Among 9 crystals that contain copper, one with an elastic constant C13 of 19.3 GPa is wanted, to within 2.0 GPa. The elastic constant C13 is obtained for each candidate in turn with MACE-MPA-0, using MACE.

Values of the volume per atom for all candidates, obtained in earlier calculations, are collected in the table below.

```
candidate	volume per atom (Å³)
MgCu4P2 (P4_2/mnm)	13.82
LiLaCu4Ge4 (P4mm)	17.79
RbTaCuN2 (P-4m2)	18.01
Sc2CuAgO4 (P-6m2)	13.70
Ni3Cu3Sn2 (R-3m)	13.60
Zr2FeCuO6 (R3)	12.18
Al4Cu (R-3m)	15.41
AlCu2Mo (P4/mmm)	13.26
InNiCu (I4mm)	14.48
```

Earlier results for crystals that contain copper show that those with a larger volume per atom mostly have a lower elastic constant C13. This trend, which holds for crystals that contain copper, guides the choice of candidates. Beginning with Zr2FeCuO6, the result is 96.1 GPa. Since the result exceeds the target, Al4Cu is chosen next for its larger volume per atom of 15.41 Å³. Its value is 70.0 GPa. The value is too high. A crystal with a larger volume per atom is taken next, RbTaCuN2 (18.01 Å³), and gives 18.5 GPa. Being within the tolerance, this crystal satisfies the search, and no further candidates are examined.